The target was an elastic constant C12 of 18 GPa, within 1 GPa, among 8 crystals that contain chlorine. Each candidate was calculated separately with vdW-DF-C09 in SIESTA.

Earlier calculations had already given the mean nearest-neighbour distance of every candidate. These values were as follows.

| candidate | structure | mean nearest-neighbour distance (Å) |
|---|---|---|
| CdCl2 | CdI2 type | 2.640 |
| CaCl2 | R-3m | 2.736 |
| Cs2ClF | P4/mbm | 2.999 |
| HgCl2 | R-3m | 2.686 |
| MnCl2 | R-3m | 2.520 |
| MgCl2 | CdI2 type | 2.517 |
| CdCl2 | R-3m | 2.642 |
| ZnCl2 | R-3m | 2.463 |

Among crystals that contain chlorine, a larger mean nearest-neighbour distance had mostly gone with a lower elastic constant C12 in earlier results, and the candidates were chosen accordingly. The search started with HgCl2, for which the result was 28 GPa. This was too high, so a crystal with a larger mean nearest-neighbour distance came next: Cs2ClF, with 2.999 Å. It gave 14 GPa. The value lay below the target. CaCl2, with a smaller mean nearest-neighbour distance of 2.736 Å, was calculated next and gave 18 GPa. The result matched the target of 18 GPa within the tolerance, so this crystal was the one sought.